**Finding a crystal with a given maximum zone-centre phonon frequency without LO shift among crystals that contain sulfur**

Which of 10 crystals that contain sulfur has a maximum zone-centre phonon frequency without LO shift of 458.9 cm⁻¹, within 9.0 cm⁻¹? We calculated the maximum zone-centre phonon frequency without LO shift with LDA in the unnamed code, one candidate at a time.

For each candidate, the table gives the known mean atomic mass.

```json
[
  {"candidate": "Cd6TeSe3S2", "structure": "P3m1", "mean atomic mass (u)": 92},
  {"candidate": "MnZnS2", "structure": "P4/mmm", "mean atomic mass (u)": 46},
  {"candidate": "AlAgS2", "structure": "P3m1", "mean atomic mass (u)": 50},
  {"candidate": "GaInSeS", "structure": "R3m", "mean atomic mass (u)": 74},
  {"candidate": "Hg6TeSe3S2", "structure": "P3m1", "mean atomic mass (u)": 136},
  {"candidate": "AlCuS2", "structure": "P6_3/mmc", "mean atomic mass (u)": 39},
  {"candidate": "MnNiS2", "structure": "R-3m", "mean atomic mass (u)": 44},
  {"candidate": "Cr2S3", "structure": "R-3", "mean atomic mass (u)": 40},
  {"candidate": "Zn6TeSe3S2", "structure": "P3m1", "mean atomic mass (u)": 68},
  {"candidate": "Cs2RbTaS8", "structure": "I-42m", "mean atomic mass (u)": 66}
]
```

Earlier results for crystals that contain sulfur show that those with a higher mean atomic mass mostly have a lower maximum zone-centre phonon frequency without LO shift. We used this to guide the choice.

The first calculation, for AlCuS2, gives 508.0 cm⁻¹. The result exceeds the target. AlAgS2, with its higher mean atomic mass of 50 u, gives 453.2 cm⁻¹. It is therefore the crystal we were looking for. The search took two runs.